## Density across crystals of space group Pna2_1 that contain oxygen: search for a target value

Among 11 crystals of space group Pna2_1 that contain oxygen, we look for a density of 5.2 g/cm³, to within 0.1 g/cm³, running MACE-MPA-0 in MACE for one candidate after another. Already known for every candidate is its mean atomic mass, given here.

| candidate | mean atomic mass (u) |
|---|---|
| MgZnO2 | 30.42 |
| CrInO3 | 42.96 |
| LiGaO2 | 27.17 |
| CsAlSiO4 | 36.00 |
| RbAlO2 | 36.11 |
| CdTiO3 | 41.65 |
| ScInO3 | 41.55 |
| GaCuO2 | 41.32 |
| NaGaO2 | 31.18 |
| Sc2O3 | 27.58 |
| SbO2 | 51.25 |

Among crystals of space group Pna2_1 that contain oxygen, earlier results show that a higher mean atomic mass mostly goes with a higher density, and the choice follows this.

For ScInO3, the first candidate, the density is 5.7 g/cm³.

That is too high, so a crystal with a lower mean atomic mass is next: RbAlO2, whose mean atomic mass is 36.11 u. It gives 3.7 g/cm³.

From the last two results, a straight line points to a mean atomic mass near 40.19 u. Running GaCuO2, at 41.32 u, gives 5.5 g/cm³.

Outcome: no crystal found. The results and the guiding rule point to a mean atomic mass between 36.11 u and 41.32 u for the wanted crystal, with 5.2 g/cm³ as the aim, yet no untried candidate lies in that interval. Runs made: three runs. Closest result: 5.5 g/cm³, for GaCuO2.